Screening crystals of space group R-3m for a target mean nearest-neighbour distance

Here we search among crystals. There are 9 crystals of space group R-3m to choose from. We want a mean nearest-neighbour distance of 2.862 Å (within 0.050 Å). Each calculation uses GPAW with PBEsol and covers one candidate. Each candidate's mean atomic mass is known in advance. The table gives it:

```
candidate  mean atomic mass (u)
ZrTaGe2                     104
GeB4                         23
InCo3BiS2                    81
SnPbSe2                     121
B                            11
PbBi                        208
B6P                          14
TiMoN2                       43
RbLaS2                       72
```

We can use a trend seen in crystals of space group R-3m. Those with a higher mean atomic mass mostly have a larger mean nearest-neighbour distance.

First up: B6P. We get a mean nearest-neighbour distance of 1.761 Å. To bring the value up, the next candidate has a higher mean atomic mass: SnPbSe2 (121 u). The result is 2.992 Å. Fit a straight line to the last two points. The target falls at a mean atomic mass of roughly 110 u. We pick ZrTaGe2 (104 u), the nearest one left. We get 2.631 Å. So far, nothing fits. Our rule, applied to the results, narrows the mean atomic mass to the range from 104 u to 121 u. We have no untried crystal in that range. The best we found was SnPbSe2, at 2.992 Å.